To find a crystal among 11 crystals that contain strontium with an effective electron mass of 0.32 mₑ (within 0.01 mₑ), candidates were calculated one after another at the PBEsol level using FLEUR MaX-R8.1. All calculations were carried out on structures that had been relaxed beforehand using PBE.

Table entries below give the band gap of each candidate as known from earlier calculations.

| candidate | structure | band gap (eV) |
|---|---|---|
| SrZrO3 | cubic perovskite | 3.2 |
| Sr4Sb2O | I4/mmm | 1.0 |
| Sr2ZrHfO6 | I4/m | 3.8 |
| BaSrF4 | P4/mmm | 6.3 |
| SrSnSe2 | Fd-3m | 1.4 |
| SrCdF4 | P4/mmm | 3.8 |
| RbSrIBr2 | P4/mmm | 3.6 |
| SrMgZnN2 | P2/c | 1.0 |
| Sr3CdF8 | Pm-3m | 4.6 |
| SrCaO2 | R-3m | 3.3 |
| SrHfO3 | cubic perovskite | 3.7 |

In earlier results for crystals that contain strontium, crystals with a larger band gap mostly had a larger effective electron mass as well, which guides the selection here. We began with SrCaO2, whose effective electron mass comes out as 0.54 mₑ. Being too high, this led us to a candidate with a smaller band gap, namely Sr4Sb2O (1.0 eV), for which the calculation gives 0.22 mₑ. On a linear estimate, the target should be met at a band gap near 1.7 eV. SrSnSe2, with a band gap of 1.4 eV, is the nearest of the remaining crystals and gives 0.25 mₑ. With the result below the target, we turned to SrZrO3, whose band gap of 3.2 eV is larger, and found 0.50 mₑ. The search therefore concludes without finding a suitable crystal. According to the guiding rule and the values obtained so far, the band gap of the wanted crystal should lie between 1.4 eV and 3.2 eV, but every untried candidate lies outside this window. The nearest value, 0.25 mₑ, was found for SrSnSe2.